### The density of states near the Fermi level of W2Te3Se (Pm) as a function of share of W replaced by Nb

For W2Te3Se (Pm), we need the share of W replaced by Nb at which its density of states near the Fermi level comes to 0.224 states/eV per atom within 0.004 states/eV per atom. We find it with r2SCAN+D3(BJ) runs in the unnamed code. Only the settings 0, 6.25, 12.5 and 25 % are available for runs.

At 6.25 %, the first result is 0.243 states/eV per atom. This lies above the target. A second run at 0 % sets the direction and gives 0.223 states/eV per atom. This lies within the tolerance of the target, so the search ends after two runs.